Calculations with PBEsol, run in VASP, are used to find the share of Cl replaced by I that gives CsPbBrCl2 (P4/mmm) a volume per atom of 42.743 Å³ within 0.400 Å³. Runs may be made at 0, 25, 50, 75 and 100 %. No other settings are possible.

Starting at 100 %, the result is 45.917 Å³.

Since the first run was made at an extreme setting and returned a value that was too high, the search can continue in one direction only. The next run used 50 % and gave 41.451 Å³.

The last two runs, joined by a straight line, point to about 64 %. At 75 %, the nearest setting available, the result is 43.633 Å³.

No setting meets the tolerance. The target of 42.743 Å³ lies between the results for 50 % and 75 %, which are neighbouring settings, but neither result is close enough. The closer of the two is 75 %, with 43.633 Å³. A straight line between the two results reaches the target at about 65 %.